## Determination of the biaxial strain in the (010) plane at which Si7Ge (C2/m) attains a specified volume per atom

At which biaxial strain in the (010) plane does the volume per atom of Si7Ge (C2/m) come to 20.660 Å³, to within 0.050 Å³? This is answered here by PBEsol calculations using GPAW. The available settings are restricted to -1.5, -0.75, 0, +0.75 and +1.5 %.

At 0 %, a value of 20.441 Å³ is obtained. Because stretching a crystal usually gives it more volume, a value that is too low indicates on which side the search should continue. Accordingly, +0.75 % is tried next, and 20.670 Å³ is obtained. Agreement with the target within the tolerance is reached, and the search is closed, two runs having been made.